With PBE+D3(BJ) in GPAW 26.7.0, 13 crystals of three elements are calculated one at a time until a mean nearest-neighbour distance within 0.0300 Å of 2.3950 Å is found.

Already available for all candidates is the mean atomic mass, tabulated below.

| candidate | structure | mean atomic mass (u) |
|---|---|---|
| Al2AsP | R3m | 39.96 |
| BAsO4 | I-4 | 24.95 |
| Hf4Se7S | Cm | 108.23 |
| YNbSe4 | P2/m | 82.95 |
| WTeSe | P6_3mc | 130.14 |
| W2TeS3 | P-3m1 | 98.58 |
| GaCuF4 | Cmmm | 34.88 |
| SnTeS | P-6m2 | 92.79 |
| Sn3Se4S2 | Cm | 81.79 |
| Bi4Te5Se | P2/m | 155.29 |
| Zr2TeSe3 | Cm | 91.16 |
| Sn2CS2 | I4/mmm | 62.71 |
| LiCu2P2 | I4/mmm | 39.20 |

Earlier work on crystals of three elements shows that a higher mean atomic mass is mostly found together with a larger mean nearest-neighbour distance, and this is used to direct the search. The calculation of Zr2TeSe3, as first candidate, yields 2.7078 Å. Too high. Moving to a lower mean atomic mass, the search takes Sn2CS2, whose mean atomic mass is 62.71 u, and obtains 2.3697 Å. This is the crystal that was sought, and the search ends.